The question here is which of 13 crystals that contain sulfur has a minimum direct gap of 2.907 eV, within 0.200 eV. The minimum direct gap is calculated with GLLB-SC in GPAW, one candidate at a time. The geometries used here come from an earlier relaxation with PBEsol.

The mean atomic mass of each candidate is already known and is listed below.

| candidate | structure | mean atomic mass (u) |
|---|---|---|
| PtS | P4_2/mmc | 113.6 |
| ZnCd3S4 | P3m1 | 66.4 |
| BaCuSF | P4/nmm | 63.0 |
| Na2S | P6_3/mmc | 26.0 |
| Pb2SeS | P-3m1 | 131.4 |
| ZnCd7S8 | P3m1 | 69.3 |
| K2S | antifluorite | 36.8 |
| Zn5TeSe2S2 | Imm2 | 67.7 |
| Zn6SeS5 | P3m1 | 52.6 |
| CsCSN | Pnma | 47.7 |
| Rb2SI3Br3 | R3m | 91.5 |
| AlCd2AgS4 | Pmn2_1 | 61.0 |
| Mg3Te2S | P3m1 | 60.0 |

In earlier results for crystals that contain sulfur, the mean atomic mass and the minimum direct gap mostly move in opposite directions, those with a higher mean atomic mass having a smaller minimum direct gap. We follow this trend in choosing.

1. We begin with Na2S, which gives 4.521 eV.
2. Being above the target, this points to a higher mean atomic mass, so we try Zn6SeS5 at 52.6 u. It yields 2.917 eV.

This is the crystal we wanted, and the search ended after two runs.